# Matching a required refractive index at 589 nm within a set of crystals of three elements

This record covers a search among 10 crystals of three elements for a refractive index at 589 nm of 2.991 within 0.050. The refractive index at 589 nm of each candidate was calculated individually, using mBJ in VASP 6.6.1. The geometries used were taken from prior relaxations with HSE06.

Previously calculated minimum direct gaps of the candidates are listed below.

| candidate | structure | minimum direct gap (eV) |
|---|---|---|
| TiGeO3 | cubic perovskite | 2.709 |
| ZrGeO3 | cubic perovskite | 2.593 |
| Mg5HgO6 | P-6m2 | 0.896 |
| Mg5CdO6 | P-6m2 | 3.435 |
| GeSiO3 | cubic perovskite | 3.317 |
| GeCO4 | I-4 | 7.961 |
| Sc2Ge2O7 | C2/m | 5.880 |
| SiGeO4 | I-4 | 7.788 |
| LaInO3 | cubic perovskite | 1.810 |
| B2AsP | P-4m2 | 1.581 |

Among crystals of three elements, earlier data showed minimum direct gap and refractive index at 589 nm mostly moving in opposite directions: a larger minimum direct gap usually meant a lower refractive index at 589 nm. Candidates were picked accordingly.

1. A first calculation for Sc2Ge2O7 returned 1.762.
2. Since the value fell short of the target, B2AsP was chosen for its smaller minimum direct gap of 1.581 eV. The result was 3.021.

This crystal satisfied the criterion, and the search was closed.